## Searching films that contain fluorine for a target surface energy

Which of 13 films that contain fluorine has a surface energy of 0.66 J/m², within 0.03 J/m²? The surface energy is calculated with PBEsol in Quantum ESPRESSO, one candidate at a time. For each candidate, the mean nearest-neighbour distance is already available from earlier work. The table lists them.

```
candidate	crystal structure	film	mean nearest-neighbour distance (Å)
BaIF(100)	P4/nmm	9.2 Å	2.875
PdF2(100)	P4_2/mnm	12.0 Å	2.090
ZrNF(110)	half-Heusler	3.6 Å	2.044
BaNiF4(010)	Cmc2_1	7.2 Å	2.082
Al4N3F3(100)	C2	12.2 Å	1.857
Cs4PF(100)	Pmn2_1	5.7 Å	2.856
CaF2(001)	Pnma	7.0 Å	2.231
RbLiF2(001)	C2/c	3.9 Å	1.989
Ba2Mn2Se2OF2(100)	I4/mmm	8.5 Å	2.361
K2MnF4(001)	I4/mmm	19.7 Å	2.243
CsKF2(110)	P4/mmm	5.7 Å	2.672
CdF2(111)	fluorite	6.2 Å	2.335
CrF2(001)	P2_1/c	9.4 Å	1.962
```

For films that contain fluorine, earlier results suggest that mean nearest-neighbour distance and surface energy move in opposite directions: a larger mean nearest-neighbour distance usually means a lower surface energy. This is how the candidates are chosen.

1. We start with Cs4PF(100). Its surface energy comes out as 0.13 J/m².
2. The value falls short, so the next choice is Ba2Mn2Se2OF2(100), with a smaller mean nearest-neighbour distance of 2.361 Å. It comes out at 0.65 J/m².

So this crystal meets the target 0.66 J/m², and no further candidates need to be checked.